### In-plane stress of Sn (diamond) as a function of biaxial strain in the (110) plane: locating a target value

The aim is to find the biaxial strain in the (110) plane at which the in-plane stress of Sn (diamond) reaches 0.922 GPa, to within 0.100 GPa. This is answered with GFN1-xTB calculations in tblite. Calculations can be run only at the following settings: -1, -0.5, +0.5 and +1 %.

The search begins at -0.5 %, where the value is -0.472 GPa. It is known that more stretching needs more tensile stress. With the present value too low, the search therefore moves to +1 %, which returns 0.966 GPa. This is within tolerance of the target, so the search ends here.